# Matching a wanted volume per atom within a set of crystals that contain tungsten

The target is a volume per atom of 15.6 Å³, within 0.2 Å³. There are 10 crystals that contain tungsten to choose from. Each is calculated in turn with PBEsol in VASP.

All candidates have a known mean atomic mass. The table gives these values.

| candidate | mean atomic mass (u) |
|---|---|
| WMo (P2_1/m) | 140 |
| NbWMo2 (Heusler) | 117 |
| NbAlWC (P-3m1) | 79 |
| CrWSi4 (C2/m) | 58 |
| Sr2NbWO6 (P4/m) | 55 |
| Ta2WMo2 (I4mm) | 148 |
| Cr3W2N5 (P-6m2) | 59 |
| Zr4W3N7 (C2/m) | 72 |
| Ta3W4 (I4mm) | 183 |
| TaWC2 (C2/m) | 97 |

We choose candidates using a trend in earlier results for crystals that contain tungsten. In these, the volume per atom is mostly larger when the mean atomic mass is higher.

For Ta2WMo2, the first candidate, the calculated volume per atom is 16.2 Å³.

Since the value is too high, we move to a lower mean atomic mass. The candidate is WMo (140 u), which gives 15.5 Å³.

The result is close enough to the target of 15.6 Å³. This crystal is the answer, found after two runs.